# Selecting among crystals that contain oxygen by static permittivity

Task: find which of 15 crystals that contain oxygen has a static permittivity of 23.01, within 1.00. Static permittivity is calculated one candidate at a time with PBEsol in VASP.

The table lists the minimum direct gap of every candidate, taken from earlier calculations.

<table>
<tr><th>candidate</th><th>structure</th><th>minimum direct gap (eV)</th></tr>
<tr><td>SiCO4</td><td>I4_1md</td><td>4.89</td></tr>
<tr><td>CaCdSi2O6</td><td>C2/c</td><td>3.80</td></tr>
<tr><td>Li7VO6</td><td>R3</td><td>1.84</td></tr>
<tr><td>Mg4CdO5</td><td>Immm</td><td>2.76</td></tr>
<tr><td>ScAlO3</td><td>C2/m</td><td>4.38</td></tr>
<tr><td>CaTiO3</td><td>P4mm</td><td>2.81</td></tr>
<tr><td>Li8TiO6</td><td>R-3</td><td>3.56</td></tr>
<tr><td>Na2AlH4ClO4</td><td>P4/nmm</td><td>4.47</td></tr>
<tr><td>YInSi2O7</td><td>C2</td><td>3.62</td></tr>
<tr><td>Li2TaBiO6</td><td>R3</td><td>1.79</td></tr>
<tr><td>Zn4SiGeO8</td><td>P3m1</td><td>1.88</td></tr>
<tr><td>ScInAg2O4</td><td>P-3m1</td><td>1.51</td></tr>
<tr><td>RbHf2AlO6</td><td>P4/mmm</td><td>2.52</td></tr>
<tr><td>LaSc2AlO6</td><td>R3</td><td>4.28</td></tr>
<tr><td>CaTeO4</td><td>I4_1/a</td><td>2.04</td></tr>
</table>

For crystals that contain oxygen, earlier results link a larger minimum direct gap to a lower static permittivity in most cases. This trend guides which candidate comes next.

The search starts with CaCdSi2O6: static permittivity is 9.47.

The result is below target. Next is RbHf2AlO6, with a smaller minimum direct gap of 2.52 eV, giving 22.39.

This is close enough to 23.01. The crystal sought has been found after two runs.